**Dependence of the strain normal to the plane of LuRuB (P-62m) on biaxial strain in the (0001) plane**

Calculations with PBEsol, performed in VASP, were used to establish at which biaxial strain in the (0001) plane the strain normal to the plane of LuRuB (P-62m) came to −1.880 % within a tolerance of 0.200 %. Runs were possible only at the following settings: -2, -1, +1 and +2 %.

At +1 %, the initial calculation yielded −0.993 %. The current value was too high, and because a crystal that is stretched in a plane usually gets thinner across it, the search turned to the side this implied. At +2 % the result was −1.867 %. This met the target of −1.880 % within the tolerance, and no further runs were made.